**Finding the pressure that gives MoB2 (P6/mmm) a chosen transverse speed of sound**

This record follows a search for the pressure that brings the transverse speed of sound of MoB2 (P6/mmm) to 4.819 km/s, within 0.010 km/s. All runs used PBEsol in VASP. Results can be looked up for the settings 0, 5, 10, 15 and 20 GPa, but not for any intermediate setting.

We start at 0 GPa, which gives 4.744 km/s. With the first run at the edge of the range and its value too low, there is just one direction left. We continue with 5 GPa and obtain 4.813 km/s. Since this is within the tolerance, the search is complete.